### How I found the pressure for a chosen lattice parameter b in TiNbIr2O8 (Cmmm)

Here the goal is a lattice parameter b of 6.41 Å for TiNbIr2O8 (Cmmm), to within 0.01 Å, by adjusting the pressure. I did the calculations with PET-OMAD-S in UPET. My runs are limited to 0, 4, 8 and 12 GPa, with nothing in between.

My first run was at 0 GPa, which gives 6.48 Å. The current value is too high. I went to 8 GPa because pressure usually shortens the lattice parameters, and that run returned 6.41 Å. This is close enough to 6.41 Å, so no further runs were needed.